## Adjusting the pressure to obtain a target volume per atom for CuSbF4 (Cmmm)

Calculations with PBEsol in GPAW 26.7.0 were used to establish the pressure at which CuSbF4 (Cmmm) attained a volume per atom of 14.3 Å³, with a tolerance of 0.1 Å³. The grid of settings comprised 0, 2, 4, 6 and 8 GPa only.

At 0 GPa, the initial calculation yielded 14.7 Å³. The run so far had given a value that was too high. The next setting, 2 GPa, was taken on the side indicated because pressure lowers the volume per atom. It yielded 14.3 Å³. This agreed with the target of 14.3 Å³ within the tolerance, and no more runs were needed after two runs.